### Density of MgGeP2 (I-42d) as a function of share of P replaced by As

At what share of P replaced by As does the density of MgGeP2 (I-42d) reach 3.0 g/cm³, within 0.1 g/cm³? Calculations with r2SCAN in the unnamed code answer this. For this search, the available settings are 0, 25, 50, 75 and 100 %. Values in between cannot be calculated.

The first run, at 100 %, gives 4.2 g/cm³. The first run used the setting at one end of the range. Its result was too high. Only settings on one side remain, so 75 % comes next. It gives 3.9 g/cm³. The linear estimate from the last two runs is 0 %. Nearest to that is 0 %, which gives 3.0 g/cm³. It meets the tolerance. In total the search took three runs.